This entry seeks the pressure at which ZrTi4Nb3N8 (R3m) has a volume per atom of 9.57 Å³. A deviation of 0.03 Å³ is accepted. The runs use LDA in the unnamed plane-wave code. Only the settings 0, 5, 10 and 20 GPa are available for runs.

Starting at 0 GPa gives a value of 9.86 Å³.

The result up to now is too high. The relevant fact is that pressure lowers the volume per atom. This points toward 10 GPa. At 10 GPa the value is 9.57 Å³. This value counts as a match for the target of 9.57 Å³. The search ends here.